Which of 14 crystals of space group R3 has a band gap of 2.85 eV, within 0.20 eV? The band gap is calculated for one candidate at a time with PW91 in FLEUR. The crystal structures were relaxed beforehand with PBEsol. The candidates, with their known mean atomic mass:

\begin{tabular}{lr}
\hline
candidate & mean atomic mass (u) \\
\hline
LaLuSc2O6 & 50.0 \\
Mg2TiSnO6 & 31.1 \\
Mg2GeSnO6 & 33.6 \\
LaYSc2O6 & 41.4 \\
TiFeRuBiO6 & 51.0 \\
Al4NiPt3 & 94.0 \\
VCr3Si4 & 39.9 \\
AlGa2InO6 & 37.7 \\
ScAlGaInO6 & 35.2 \\
AlGa2InSe6 & 75.5 \\
TiRu2BiO6 & 55.5 \\
AlGa2InS6 & 47.4 \\
ScGa2InO6 & 39.5 \\
Al4NiCu3 & 44.7 \\
\hline
\end{tabular}

For crystals of space group R3, earlier results indicate that the band gap mostly falls as the mean atomic mass rises: a higher mean atomic mass usually means a smaller band gap. This informs the selection.

The first candidate, Mg2GeSnO6, gives a band gap of 3.26 eV. Too high, so the search turns to a higher mean atomic mass, choosing AlGa2InO6 (37.7 u), which gives 2.70 eV. It is thus the crystal sought, found after two runs.